# A search over crystals of three elements for a chosen minimum direct gap

Here the question is which crystal among 11 crystals of three elements reaches a minimum direct gap of 0.737 eV, within 0.080 eV. We calculate the minimum direct gap candidate by candidate with revPBE in FLEUR MaX-R8.1. Before these calculations, all structures were relaxed with a different method, PBE. The mean atomic mass of every candidate is known in advance and is given in the following table.

```
candidate  structure  mean atomic mass (u)
Al2InN3           Cm                    35
ScAl3N4        Pm-3m                    23
Cs2PtI6        Fm-3m                   136
Cs2PdCl6       Fm-3m                    65
ScAlO3        I4/mcm                    24
Li2SnF6        P-31m                    27
GaInO3           R32                    47
InAlN2          P3m1                    42
HfSn3S8         R-3m                    66
TlBiTe2         R-3m                   167
Sc5InN6         C2/m                    35
```

For crystals of three elements, earlier results suggest that a higher mean atomic mass mostly goes with a smaller minimum direct gap. This trend helps us decide which candidate to try next.

We begin the search with Sc5InN6, obtaining a minimum direct gap of 1.000 eV.

Because the value is above the target, we look for a higher mean atomic mass and take GaInO3 (47 u). Its result is 1.656 eV.

Contrary to the rule of thumb, GaInO3 takes us further from the target. Clearly the mean atomic mass does not decide everything, and the search goes on. Because the value is above the target, we look for a higher mean atomic mass and take HfSn3S8 (66 u). Its result is 0.871 eV.

The result lies above the target. Following the rule of thumb, we pick a crystal whose mean atomic mass is higher, namely Cs2PtI6 (136 u), and obtain 0.731 eV.

This crystal is therefore the one we were looking for, and the search ends here.